# Which strain along [11-20] under uniaxial stress gives the target volume per atom in Co3NiSi8 (R-3m)

The question is what strain along [11-20] under uniaxial stress brings the volume per atom of Co3NiSi8 (R-3m) to 12.602 Å³, give or take 0.005 Å³. It is settled by PET-OMAD-S calculations in UPET. The choice is restricted to -1, -0.5, 0, +0.5 and +1 %.

A first run is made at 0 %. It gives 12.576 Å³. So far the result is too low. It is known that stretching a crystal usually gives it more volume. The search therefore moves to +1 %, which gives 12.627 Å³. A straight line through the last two runs reaches the target at about +0.51 %. The nearest available setting, +0.5 %, gives 12.602 Å³. That is within the tolerance, so the search ends here.